The study seeks the biaxial strain in the (001) plane at which Al2O3 (C2/m) has an in-plane stress of 8.233 GPa, within 0.800 GPa. We run revPBE+D3(BJ) in CP2K 2026.2 to find it. Runs are available at -2, -1, +1 and +2 % and at no other setting.

We start at −2 % and obtain −7.495 GPa. With the value too low, the study turns to the side that the physics favours, because more stretching needs more tensile stress. It runs −1 % and obtains −3.781 GPa. The last two runs define a straight line that hits the target at about +2.2 %. We calculate at the nearest available setting, +2 %, which gives 7.853 GPa. This is within the tolerance, so the search ends.

The table that follows summarizes the runs above, ordered as we make them.

| strain (%) | in-plane stress (GPa) |
|---|---|
| −2 | −7.495 |
| −1 | −3.781 |
| 2 | 7.853 |